One at a time, 14 crystals that contain selenium are examined with PBEsol in GPAW to find a crystal whose band gap comes to 0.8 eV, within 0.1 eV. Relaxation of the crystal structures preceded these calculations and was carried out with r2SCAN.

Each candidate's mean atomic mass is known from the outset and appears in the table below.

| candidate | mean atomic mass (u) |
|---|---|
| Na4Mg2SeS3 (P1) | 32 |
| Zn2Cd2Te2SeS (Pmm2) | 90 |
| Cd3HgTeSeS2 (Amm2) | 101 |
| SiGeSn2Se8 (Pmmm) | 81 |
| Cd2TeSe (P4/nmm) | 108 |
| BeCd2Se3 (P3m1) | 78 |
| Cd3TeSeS (Imm2) | 96 |
| Zr3TiSe2O6 (Pm) | 48 |
| CdAg2SnTe2Se2 (Aem2) | 108 |
| ZnBeTeSe (Pmm2) | 70 |
| HfSe2 (P2_1/c) | 112 |
| SnSe2O6 (Pa-3) | 41 |
| Pb4Te2SeS (P3m1) | 149 |
| Zn5Te3Se2 (C2/m) | 87 |

In crystals that contain selenium, as earlier calculations show, a higher mean atomic mass mostly coincides with a smaller band gap. The search takes this tendency as its guide. The first candidate is ZnBeTeSe, whose band gap comes out as 1.5 eV. Since the value is too high, the next candidate should have a higher mean atomic mass. Cd3TeSeS, with 96 u, gives 0.4 eV. Linear estimation gives a mean atomic mass of about 87 u for the target. Among the candidates left, Zn5Te3Se2 lies nearest at 87 u, and its result is 0.0 eV. With Zn5Te3Se2, the value moved in the wrong direction, a reminder that the mean atomic mass is only a rough guide. The search proceeds. Since the value is too low, the next candidate should have a lower mean atomic mass. BeCd2Se3, with 78 u, gives 0.8 eV. The result identifies this crystal as the one sought, which concludes the search.